At which strain along [0001] under uniaxial stress does the mean nearest-neighbour distance of NbW2CN2 (P-6m2) reach 2.1647 Å, within 0.0010 Å? Calculations with LDA in VASP 6.6.1 answer this. Calculations are available only at -2.4, -1.2, 0, +1.2 and +2.4 %.

At 0 %, the first run gives 2.1765 Å. −1.2 % comes next and gives 2.1705 Å. It was chosen because the value so far is too high and stretching a crystal usually moves its atoms apart. The last two runs, joined by a straight line, point to about −2.4 %. At −2.4 %, the nearest available setting, the value is 2.1646 Å. The result is within the tolerance, and no further run is needed.